The question addressed here is at which pressure the lattice parameter a of TaWMo2C4 (P3m1) reaches 2.9124 Å, within 0.0006 Å, and it is answered by MACE-MPA-0 calculations in MACE. Calculations are available only at 0, 1.5, 3 and 4.5 GPa, so the answer can be given only in terms of these settings.

Starting at 1.5 GPa, the first run returns 2.9162 Å.

The present value is too high. Given that pressure usually shortens the lattice parameters, the appropriate step is towards 3 GPa, and the run at that setting returned 2.9122 Å.

This lies within the tolerance of the target, and the search therefore ends here.